Using PBEsol in the unnamed code, we search for the pressure that gives Co2CuBiO4 (C2/m) a lattice parameter a of 12.607 Å, within a tolerance of 0.020 Å. Keep in mind that the runs are limited to 0, 5, 10, 15 and 20 GPa.

We start at 0 GPa and get 12.774 Å. So far the result is too high. We know that pressure usually shortens the lattice parameters. That points us to 5 GPa, and this run gives 12.646 Å. Right direction, too small a step. Going on to 10 GPa gives 12.544 Å. There is no setting that meets the target. It lies between the results for 5 GPa and 10 GPa, and neither is close enough. We keep 5 GPa as the closest, with 12.646 Å, and note that a linear interpolation gives about 6.9 GPa for 12.607 Å.